Calculations with PET-MAD-S 1.6, performed with UPET 0.3.1, are used to establish at which biaxial strain in the (0001) plane the strain normal to the plane of InN (wurtzite) comes to −1.3 % within 0.2 %. The settings open to calculation are restricted to -3, -1.5, +1.5 and +3 %.

The search is begun at −1.5 %, where 1.2 % is obtained.

Because the current result is too high and a crystal that is stretched in a plane usually gets thinner across it, the search proceeds to +3 %. The value found there is −2.6 %.

A linear estimate from the last two runs places the target at about +1.5 %. The run is therefore made at +1.5 %, the nearest available setting, and yields −1.3 %.

This value lies within the tolerance of the target, so the search is concluded after three runs.